The aim is to find the biaxial strain in its plane at which the effective electron mass of MgSnO2 (single layer) reaches 0.851 mₑ, to within 0.006 mₑ. This is determined from calculations with PBE in VASP 6.6.1. Runs can be carried out at -2, -1, 0 and +1 %, and nowhere in between.

Starting at -1 %, the result is 0.809 mₑ. The result falls short of the target, and a second point is needed to see which way to go. At +1 % the value is 0.887 mₑ. The last two runs, joined by a straight line, reach the target at approximately +0.1 %. The next run is therefore at 0 %, which gives 0.848 mₑ. This meets the target within the tolerance, so the search is complete after three runs.